Task: find the share of As replaced by P at which the maximum zone-centre vibration frequency of InAs (zinc blende) reaches 312.9 cm⁻¹, within 3.0 cm⁻¹. Each trial is a PET-OMAD-S calculation in UPET. The settings that can be run are 0, 25, 50, 75 and 100 %, and nothing in between.

A first calculation at 50 % yields 306.0 cm⁻¹. Next, to find out which way to move from a value that is too low, we run at 75 %: 313.2 cm⁻¹. That is close enough to 312.9 cm⁻¹ to lie within the tolerance, so the search stops after two runs. Between the runs, an interpolation puts the exact value of 312.9 cm⁻¹ at about 74.0 %.